The question here is at which strain along [010] under uniaxial stress the density of TiSi2O6 (C2) reaches 2.489 g/cm³, within 0.004 g/cm³. Calculations with PBE in VASP answer it. One thing to be aware of is that the setting cannot be varied freely. Runs are possible at -3.6, -2.4, -1.2 and 0 % and at no other values.

Starting at 0 %, the value is 2.401 g/cm³. The current result is too low, and stretching a crystal usually lowers its density. Putting those two together, the next setting to try was -2.4 %. It gave 2.460 g/cm³. Drawing a straight line through the last two results puts the target at roughly -3.6 %. The closest setting I could use is -3.6 %, and it gives 2.490 g/cm³. This result is within the tolerance, which ends the search.